# Finding the biaxial strain in the (0001) plane that gives MgZnO2 (R-3m) a wanted mean nearest-neighbour distance

For MgZnO2 (R-3m), the mean nearest-neighbour distance is to be brought to 2.0867 Å, within 0.0010 Å, by choosing the biaxial strain in the (0001) plane. Calculations with rigid-ion Morse in LAMMPS at different settings settle the question. Calculations are available only at -1, 0, +1 and +2 %, so the answer has to be chosen from among these settings.

At +2 %, the first run gives a value of 2.1166 Å. The result up to now is too high. It is known that stretching a crystal usually moves its atoms apart, so the setting should be changed in that sense, and we therefore try 0 %, obtaining 2.0968 Å. The linear estimate from the last two runs is about -1.0 %, so the next run is at the nearest available setting, -1 %. It gives 2.0871 Å. This meets the target of 2.0867 Å within the tolerance, which ends the search.